PBE calculations with GPAW locate the biaxial strain in the (100) plane giving TiNbSi2Ge2 (C2) a density of 6.21 g/cm³ (tolerance 0.02 g/cm³). The accessible settings are restricted to -1.6, -0.8, 0, +0.8 and +1.6 %.

Starting at +0.8 % gives 6.09 g/cm³. With the value too low, the next step follows from physics: stretching a crystal usually lowers its density. Hence -0.8 %, giving 6.24 g/cm³. The target lies between the results at -0.8 % and +0.8 %, so 0 % is tried next. It gives 6.16 g/cm³. The neighbouring settings -0.8 % and 0 % bracket the target of 6.21 g/cm³, but neither result is within tolerance. The closest is -0.8 %, with 6.24 g/cm³. Linear interpolation between the two reaches the target at about -0.50 %.